Among 11 crystals of space group I-42m, we look for a formation energy of -0.249 eV/atom, within 0.020 eV/atom, and run LDA in VASP on one candidate at a time.

The table below lists the volume per atom of every candidate from earlier calculations.

| candidate | volume per atom (Å³) |
|---|---|
| NbV8MoSi6 | 13.036 |
| Cu3SbSe4 | 21.587 |
| ZnCu2SiSe4 | 20.238 |
| Al3GaSb4 | 28.561 |
| ZnCu2SiS4 | 17.130 |
| Cu2ZnSnS4 | 18.950 |
| Cu2HgSnSe4 | 23.534 |
| Li3PSe4 | 21.524 |
| ZnCu2SiTe4 | 25.377 |
| AlGa6InAs8 | 22.753 |
| Ni4PtRuSi6 | 13.129 |

The search draws on earlier results for crystals of space group I-42m, in which the formation energy is mostly higher where the volume per atom is larger.

1. For NbV8MoSi6, the first candidate, we obtain a formation energy of -0.551 eV/atom.
2. Too low. The next candidate, ZnCu2SiSe4, has a larger volume per atom (20.238 Å³) and yields -0.384 eV/atom.
3. From a linear estimate, the target lies at a volume per atom of about 26.060 Å³. Among the candidates left, ZnCu2SiTe4 is closest with 25.377 Å³, giving -0.133 eV/atom.
4. A linear estimate from the last two results suggests a volume per atom of about 23.002 Å³. Among those left, AlGa6InAs8 is closest with 22.753 Å³. Its result is -0.316 eV/atom.
5. A linear estimate from the last two results suggests a volume per atom of about 23.714 Å³. Among those left, Cu2HgSnSe4 is nearest, at 23.534 Å³. Its result is -0.252 eV/atom.

The search therefore ends with this crystal after five runs.